To find a crystal with an elastic constant C44 of 56.51 GPa, within 8.00 GPa, among 12 crystals of the WC type, we calculate the elastic constant C44 of the candidates one by one, with PBEsol in GPAW. Before choosing, we list the formation energy of each candidate, which earlier calculations have already provided.

```
candidate	formation energy (eV/atom)
TaP	-1.02
CuIr	0.16
NbP	-1.10
FeCo	0.09
WP	-0.49
WN	-0.29
MoP	-0.76
WC	-0.25
TaAs	-0.60
CoCu	0.16
TaN	-1.33
MoN	-0.52
```

For crystals of the WC type, earlier results suggest that where the formation energy is higher, the elastic constant C44 is mostly lower. That points us toward the next candidate.

First we calculate TaP and obtain 216.75 GPa.

Since the value is too high, we pick a candidate with a higher formation energy. That is FeCo, at 0.09 eV/atom, which yields 120.68 GPa.

That is too high, so we turn to a crystal with a higher formation energy: CuIr, whose formation energy is 0.16 eV/atom. It gives 62.47 GPa.

The search is complete after three runs, since this crystal meets the requirement.